One by one, 14 crystals with the Heusler structure can be calculated with PBEsol in SIESTA 5.4.2. The question is which of them has a shear modulus of 14.02 GPa, within 2.00 GPa.

From earlier calculations, the mean nearest-neighbour distance of each candidate is already known:

```
candidate  mean nearest-neighbour distance (Å)
VGaFe2                                    2.45
ZnNi2Pb                                   2.64
ScZn2Ni                                   2.62
RbLi2Sb                                   3.18
Li2LaPb                                   3.06
VGaNi2                                    2.49
Lu2MgIn                                   3.14
LaMg2Ag                                   3.10
NaLi2As                                   2.77
Lu2MgGa                                   3.05
MgCdAg2                                   2.85
Li2CdPb                                   2.92
HfInCu2                                   2.73
NaLi2P                                    2.70
```

The search is guided by earlier results for crystals with the Heusler structure, in which a larger mean nearest-neighbour distance usually came with a lower shear modulus.

First up is ZnNi2Pb, which gives 30.68 GPa.

The result is too high. Aiming lower, we pick a candidate with a larger mean nearest-neighbour distance, namely NaLi2As with 2.77 Å, and obtain 30.11 GPa.

That is too high, so the next candidate should have a larger mean nearest-neighbour distance: Li2CdPb, at 2.92 Å. It gives 22.42 GPa.

Since the result is too high, the search turns to Lu2MgGa, whose mean nearest-neighbour distance is larger at 3.05 Å. Its result is 34.84 GPa.

Against the rule of thumb, Lu2MgGa takes us further from the target. The mean nearest-neighbour distance is evidently not the only thing that counts, and the search continues. Since the result is too high, the search turns to RbLi2Sb, whose mean nearest-neighbour distance is larger at 3.18 Å. Its result is 12.85 GPa.

The value lies within the tolerance, which makes this crystal the answer to the search.